Finding the biaxial strain in the (0001) plane that gives ZrHfTi2S8 (P3m1) a chosen volume per atom

Below, the biaxial strain in the (0001) plane is varied for ZrHfTi2S8 (P3m1) until its volume per atom lies within 0.070 Å³ of 20.794 Å³. The calculations were done in VASP with PBE+D3(BJ). Calculations are available only at the following settings: 0, +1.5, +3 and +4.5 %.

The first run, at 0 %, gives 19.890 Å³.
Given that the value is too low and that stretching a crystal usually gives it more volume, the appropriate next setting is +3 %. It yields 20.828 Å³.
This is within the tolerance, so the search stops here.
For an exact value of 20.794 Å³, interpolation between the runs gives about +2.89 %.